# Identification of a crystal with a specified maximum atomic spin moment among crystals of two elements

This search concerns 10 crystals of two elements, of which one with a maximum atomic spin moment within 0.07 μB of 0.77 μB is to be found. Each candidate is evaluated separately in SIESTA with PBEsol. All structures were relaxed beforehand with PBE, and these geometries were kept for the present calculations. The following values of density of states near the Fermi level were taken from earlier calculations on the candidates.

```
candidate            DOS within 0.2 eV of the Fermi level (states/eV per atom)
Fe2Si (P-3m1)                                                              0.6
MnB (Pnma)                                                                 0.5
FeNi (P4mm)                                                                0.8
Fe3Ni2 (C2/m)                                                              1.0
Ni3Pd2 (Immm)                                                              1.7
CoPd (R-3m)                                                                1.2
TaCo2 (cubic Laves)                                                        1.4
Co2Ag3 (R-3m)                                                              1.0
NiPt (R-3m)                                                                1.6
VPt3 (Cu3Au type)                                                          1.1
```

The choice of candidates is guided by earlier results for crystals of two elements, in which a higher density of states near the Fermi level mostly goes with a smaller maximum atomic spin moment.

Starting with Fe3Ni2, a value of 2.64 μB was obtained.

As the last result is too high, NiPt, with a higher density of states near the Fermi level (1.6 states/eV per atom), was calculated next and gave 0.81 μB.

The value falls within the tolerance, so the search was stopped at this crystal.